This brief looks for the pressure at which Sr2CaMoO6 (Fm-3m) has a volume per atom of 13.89 Å³, to within 0.03 Å³. The calculations use PBE and are run with VASP. For reference, the available settings are 0, 1.5, 3 and 4.5 GPa, and no others.

The first run, at 1.5 GPa, gives 14.24 Å³. So far the result is too high, and pressure lowers the volume per atom. The search therefore continues with 4.5 GPa, and the value becomes 13.91 Å³. The result meets the target within the tolerance, which ends the search after two runs.